**Finding a crystal of the right formation energy among crystals that contain bismuth**

Among 13 crystals that contain bismuth, we look for one whose formation energy is -1.47 eV/atom, allowing 0.10 eV/atom. Each candidate's formation energy is calculated in turn using PBE in CP2K. From earlier calculations, the volume per atom of each candidate is already known, and the values are listed below.

| candidate | structure | volume per atom (Å³) |
|---|---|---|
| SnBi2SeS2 | Immm | 26.934 |
| TaAl2BiO8 | P2 | 10.855 |
| Sr2TaBiO6 | I4/m | 15.264 |
| GeBiSbS4 | I-4m2 | 24.800 |
| Pb4Bi2O9 | P-3m1 | 17.339 |
| K2AgBi | Cmcm | 37.667 |
| Y4GaPd4Bi | P4/m | 22.423 |
| LaScAlBiO6 | R3 | 13.711 |
| SnBi2Se3 | Immm | 28.804 |
| ScAlBi2 | R-3m | 27.553 |
| MgBi2 | Cmcm | 28.858 |
| GaInBi2 | P4/mmm | 28.572 |
| YPb2BiO6 | Fm-3m | 16.017 |

To decide which candidate to try, we rely on earlier results for crystals that contain bismuth, in which those with a larger volume per atom mostly also have a higher formation energy.

For the first candidate, LaScAlBiO6, the calculation gives -2.53 eV/atom.

As this falls short, the next choice is Y4GaPd4Bi, whose volume per atom of 22.423 Å³ is larger, and its result is -0.86 eV/atom.

A linear estimate based on the last two results gives a volume per atom of about 19.241 Å³, and Pb4Bi2O9, with 17.339 Å³, is closest among the remaining candidates. Its result is -0.70 eV/atom.

With Pb4Bi2O9, the value moved away from the target instead of towards it, which shows that the volume per atom is not the only factor. We continue the search. Since the result is above the target, we turn to a crystal with a smaller volume per atom, namely Sr2TaBiO6 (15.264 Å³). It gives -2.55 eV/atom.

Drawing a straight line through the last two results, we expect the target near a volume per atom of 16.475 Å³. The closest remaining candidate is YPb2BiO6 (16.017 Å³), which yields -1.53 eV/atom.

We have therefore found the crystal in question and can stop here.